### Control of maximum zone-centre phonon frequency without LO shift in Hf (hcp) by pressure

For Hf (hcp), the pressure is varied until the calculated maximum zone-centre phonon frequency without LO shift equals 114.8 cm⁻¹ within 1.0 cm⁻¹. All runs use LDA in GPAW. Calculations are available only at the following settings: 0, 1.5, 3, 4.5 and 6 GPa.

An initial run is made at 0 GPa and gives 111.7 cm⁻¹.

The opening run was placed at the end of the range and returned a value below the target. This leaves candidate settings on one side only. The run at 1.5 GPa follows and yields 116.5 cm⁻¹.

The target of 114.8 cm⁻¹ lies between the results for the neighbouring settings 0 GPa and 1.5 GPa, but neither result is within the tolerance. The closest is 1.5 GPa, with 116.5 cm⁻¹. A straight line between the two results reaches the target at about 1.0 GPa.